### Choosing the share of N replaced by C that gives TiN (rock salt) a wanted lattice parameter a

At which share of N replaced by C does the lattice parameter a of TiN (rock salt) come to 4.2242 Å, within 0.0050 Å? This is answered with calculations in tblite, using GFN1-xTB. We can run calculations at the following settings only: 0, 25, 50, 75 and 100 %.

The search starts at 0 %. The result is 4.1857 Å. The first run was made at a setting at one end of the range, and its value was too low, so only settings on one side remain. The next run therefore uses 25 %, which gives 4.2144 Å.

The change was in the right direction. It was too small. A run further on, at 75 %, gives 4.2591 Å. Since the target lies between the results at 25 % and 75 %, the search moves to 50 %. This gives 4.2381 Å. The settings 25 % and 50 % are neighbours. The target of 4.2242 Å lies between their results. Neither result is within the tolerance. The closer one comes from 25 %, with 4.2144 Å. A straight line between the two results reaches the target at about 35 %.